Selecting from crystals that contain arsenic by band gap

Which of 12 crystals that contain arsenic has a band gap of 5.32 eV, to within 0.05 eV? To answer this, the band gap is calculated for one candidate at a time, with PBEsol in SIESTA. The geometries were not relaxed with the method used here but beforehand with r2SCAN. The mean atomic mass of each candidate is known already. The values are these:

```
candidate	mean atomic mass (u)
KAsF6 (R-3)	28.50
LuMgCuAs2 (P3m1)	82.53
BaMg2AsP (P4mm)	58.37
Ca8BiAs3O2 (Amm2)	56.17
Al2Ga6AsP7 (P3m1)	47.75
MgGeSbAs (I2_12_12_1)	73.40
Al2Ga4In2As5N3 (Pm)	61.20
V4AsC2Cl (P-6m2)	42.27
Al6Sb3As2P (Pm)	59.00
Al3SbAsP (Cm)	51.43
Cu3AsSe4 (Pmm2)	72.68
GaAlAs2 (P3m1)	61.64
```

Since earlier results for crystals that contain arsenic show the band gap mostly to be smaller when the mean atomic mass is higher, the candidates are chosen with this in mind. First, BaMg2AsP is calculated, giving 1.11 eV. The result is below the target. We therefore move to a lower mean atomic mass and take KAsF6 (28.50 u), which gives 5.29 eV. This crystal meets the requirement, and the search is complete.